Matching a target minimum direct gap among crystals that contain tellurium

Among 12 crystals that contain tellurium, which one reaches a minimum direct gap of 2.52 eV, within 0.07 eV? Calculations with PBEsol in Quantum ESPRESSO go through them one at a time.

For every candidate, earlier calculations provide the formation energy, listed below.

```
candidate       structure  formation energy (eV/atom)
Mg3CdTe2S2           Cmm2                       -0.92
MgCd4Te3Se2           R3m                       -0.53
ZnCd3Te4            P-43m                       -0.37
BaPTe3             P2_1/c                       -0.69
LiGaTe2             I-42d                       -0.57
Zn2Cd3Te5             R3m                       -0.36
ZnPbTeS               R3m                       -0.33
LiLaTe2O8             I-4                       -1.59
Ba2InSbTe5         Cmc2_1                       -0.93
Rb2Te        antifluorite                       -0.99
AlInCu2Te4            I-4                       -0.24
Pb2TeSeO6              Pm                       -1.06
```

The choice is guided by a trend seen earlier for crystals that contain tellurium: those with a higher formation energy tend to have a smaller minimum direct gap.

We start with ZnCd3Te4. Its minimum direct gap comes out at 0.74 eV. Below target. Next is Pb2TeSeO6, chosen for its lower formation energy (-1.06 eV/atom), and it gives 2.53 eV. That is a match, which ends the search after two runs.